## Picking a crystal by its ionisation energy from films with (11-20) faces

Here we have 10 films with (11-20) faces, and we look for one with an ionisation energy of 8.3 eV, within 0.1 eV. The ionisation energy is calculated for one candidate at a time with PBEsol in GPAW.

The table below lists the band gap for each candidate, taken from earlier calculations.

```
candidate          crystal structure    film  band gap (eV)
Ga2InSbAs2(11-20)               P3m1   8.4 Å          0.818
LiAgCl2(11-20)                   R3m   6.0 Å          2.852
CdTe(11-20)                 wurtzite  11.5 Å          1.507
KBrF6(11-20)                     R-3   3.8 Å          3.839
CuScO2(11-20)               P6_3/mmc   6.4 Å          2.242
TiSiC2(11-20)                    R3m   7.9 Å          0.674
LiAlS2(11-20)                   P3m1   9.4 Å          2.250
BaAg2S2(11-20)                 P-3m1   6.5 Å          1.143
Y2CoAgSb2(11-20)                 R3m   4.6 Å          0.156
Ba2CaF6(11-20)                 P-3m1   4.2 Å          5.827
```

We can use a trend seen in earlier results for films with (11-20) faces. Those with a larger band gap mostly have a higher ionisation energy, which tells us where to look.

First we calculate TiSiC2(11-20) and get an ionisation energy of 4.3 eV. The value is below the target. We move to a larger band gap and pick KBrF6(11-20), with 3.839 eV, which gives 8.4 eV. That is the crystal we wanted. The search ends here.